Target for this search: a lattice parameter a of 3.74 Å, within 0.05 Å, among 12 crystals of the NiAs type. The candidates are calculated one by one with PBEsol in GPAW 26.7.0.

The following table gives the known mean atomic mass of each candidate.

```
candidate  mean atomic mass (u)
CoS                        45.5
LuTe                      151.3
ZrS                        61.6
AlNi                       42.8
CdS                        72.2
AlAg                       67.4
ZrSe                       85.1
InBi                      161.9
RhTe                      115.3
ZrTe                      109.4
CuBi                      136.3
PtSi                      111.6
```

Earlier results for crystals of the NiAs type show that those with a higher mean atomic mass mostly have a larger lattice parameter a. This trend guides the choice of candidates here. Starting with LuTe, the result was 3.99 Å. The value lies above the target. The next calculation was for RhTe, which has a lower mean atomic mass (115.3 u), and the result was 4.01 Å. Against expectation, RhTe gave a result further from the target. The mean atomic mass does not account for everything, and the search goes on. As the value is too high, the search moved to a lower mean atomic mass, choosing ZrSe (85.1 u). The calculation gave 3.47 Å. A linear estimate from the last two results placed the target at a mean atomic mass of about 100.2 u. The nearest candidate left was ZrTe (109.4 u), which gave 3.68 Å. The straight line through the two latest results met the target at a mean atomic mass of about 116.3 u, and PtSi, at 111.6 u, was the nearest candidate left. It gave 3.71 Å. This identifies the crystal in question, and no further candidates were examined.